To find the biaxial strain in the (001) plane at which TiGa (P4/mmm) has a volume per atom of 15.46 Å³, within 0.04 Å³, a series of PBE calculations was run in CP2K 2026.2. Only the settings -2.4, -1.2, 0, +1.2 and +2.4 % were available for the runs.

The search begins at 0 %, with a result of 15.82 Å³. At this point the result is too high. It is known that stretching a crystal usually gives it more volume. This points the search toward -1.2 %, where the value is 15.62 Å³. According to a straight line through the previous two runs, the target lies at about -2.2 %. At -2.4 %, the setting closest to this, the calculation gives 15.43 Å³. That value is close enough to the target of 15.46 Å³, and no further runs are needed.